Using PBEsol in VASP, we searched for the pressure at which GaInO3 (P6_3/mmc) has a density of 6.779 g/cm³, within 0.010 g/cm³. Only 0, 3, 6 and 9 GPa are available as settings for the runs.

The run at 6 GPa gives 6.875 g/cm³. It is known that pressure raises the density. The result so far was too high, so the next setting was 0 GPa. This gave 6.672 g/cm³. The linear estimate is 3.2 GPa. The nearest setting we can use is 3 GPa. It gives 6.775 g/cm³. The result is close enough to 6.779 g/cm³, so no further runs were needed.